This search targets a minimum direct gap of 1.63 eV, within 0.01 eV, for Hf4SeS7 (P3m1), varying the biaxial strain in the (0001) plane. All runs use HSE06@PBE in GPAW 26.7.0. All structures were relaxed with PBE+D3(BJ) before these calculations. Calculations are available only at the following settings: -2.25, -1.5, -0.75 and 0 %.

A first calculation at 0 % gives 1.76 eV. The first run used the extreme setting at one end of the available range, and its value was already too high. Only settings on one side of it could therefore bring the value down, and the next run used -0.75 %, which gave 1.74 eV. Not far enough yet, though in the right direction. At -1.5 %, further along, the result is 1.63 eV. This lies within the tolerance of the target value, and the search ends here.